Finding the thickness of a film with (001) faces that gives TiO2 (Pnma) the right band gap

The question is which thickness of a film with (001) faces gives TiO2 (Pnma) a band gap of 3.013 eV, within a tolerance of 0.008 eV. Each step is a calculation with SCAN, carried out in VASP. Before these calculations, the crystal structures had been relaxed with a different method, PBEsol. Runs are available at 4.5, 9, 13.5 and 18 Å and at no other settings.

At 18 Å, the opening run comes out at 3.045 eV. The search began at the edge of the range, where the result turned out too high. That narrowed the options to settings on one side only, and the following run, with 13.5 Å, gives 3.032 eV. Since the last step was on course but too small, the next run is placed further along, at 4.5 Å, and yields 2.529 eV. Since the results at 4.5 Å and 13.5 Å bracket the target, the search moves to 9 Å, in between them, and obtains 3.012 eV. The result sits close enough to the target to count as a hit, and the search finishes after four runs.

The following table brings all of the runs together, keeping the order in which they were done.

| thickness (Å) | band gap (eV) |
|---|---|
| 18 | 3.045 |
| 13.5 | 3.032 |
| 4.5 | 2.529 |
| 9 | 3.012 |